The task: find the biaxial strain in the (001) plane at which BaSn2PbO6 (Amm2) has a strain normal to the plane of -0.6 %, within 0.1 %. We use r2SCAN in the unnamed code for each run. Keep the available settings in mind. They are -1, -0.5, +0.5 and +1 %, and nothing in between.

At -1 %, the first run gives 0.7 %. The last value was too high. Since a crystal that is stretched in a plane usually gets thinner across it, the right move is toward -0.5 %. The result there is 0.3 %. From the last two runs, a linear estimate puts the target at about +0.62 %. We take +0.5 %, the closest available. It gives -0.3 %. The linear estimate from the last two runs is about +1.00 %. The nearest setting is +1 %. There we get -0.6 %. This is close enough to the target of -0.6 %, and we stop after four runs.